**Locating a crystal of a given change in volume per atom among gold-doped crystals**

We ask which of 9 gold-doped crystals has a change in volume per atom of 1.203 %, within 0.070 %, and calculate the change in volume per atom one candidate at a time with r2SCAN in VASP.

The table below lists the distance to the site's neighbours of every candidate from earlier calculations.

```
candidate  crystal structure                      defect  mean distance to neighbours (Å)
Al2CuO4               spinel  Au-doped, cell of 28 atoms                             2.10
AlIr               CsCl type  Au-doped, cell of 32 atoms                             2.63
InCuSe2                I-42d  Au-doped, cell of 32 atoms                             2.60
Zr2Ag                 I4/mmm  Au-doped, cell of 27 atoms                             3.10
MnGeO3                   R-3  Au-doped, cell of 40 atoms                             2.37
CaMg3                  Fm-3m  Au-doped, cell of 32 atoms                             3.02
Ga2Pt           antifluorite  Au-doped, cell of 24 atoms                             2.64
Zr2Rh                 I4/mcm  Au-doped, cell of 24 atoms                             2.86
LiSb                  P4/mmm  Au-doped, cell of 32 atoms                             3.09
```

Earlier work on gold-doped crystals shows the change in volume per atom mostly falling as the distance to the site's neighbours rises, so candidates with a larger distance to the site's neighbours are expected to have a smaller change in volume per atom. The search starts with Au-doped Zr2Ag and yields −0.143 %. Since the value lies below the target, we choose a smaller distance to the site's neighbours and calculate Au-doped Zr2Rh (2.86 Å), which gives 0.544 %. From a linear estimate, the target lies at a distance to the site's neighbours of about 2.63 Å. Among the candidates left, Au-doped AlIr is closest with 2.63 Å, giving 1.186 %. This crystal is the one the search looks for, so it ends here.